At which thickness of a film with (001) faces does the density of states near the Fermi level of HfMoSi (Pnma) reach 0.50 states/eV per atom, within 0.01 states/eV per atom? Calculations with PBEsol in VASP 6.6.1 answer this. Calculations are available only at the following settings: 4.1, 8.1, 12.2 and 16.3 Å.

A first run at 12.2 Å yields 0.53 states/eV per atom. The value is too high. Since one run cannot tell us in which direction to move, we try a second setting, 16.3 Å, and obtain 0.51 states/eV per atom. With this, the target of 0.50 states/eV per atom is met within the tolerance, and the search is complete.